The strain along [001] under uniaxial stress that brings YbNi2Ge2 (I4/mmm) to the wanted volume per atom

The question is at which strain along [001] under uniaxial stress the volume per atom of YbNi2Ge2 (I4/mmm) reaches 15.682 Å³, within 0.008 Å³. I answer it with PBEsol calculations in VASP 6.6.1. The available runs cover -1.5, 0, +1.5 and +3 %, with nothing in between.

Starting at 0 %, I get a value of 15.592 Å³. So far the value comes out too low. I choose +3 % next because stretching a crystal usually gives it more volume, and it gives 15.687 Å³. This meets the target 15.682 Å³ within the tolerance, so no further runs are needed. By interpolation between the runs, the value would be exactly 15.682 Å³ at about +2.84 %.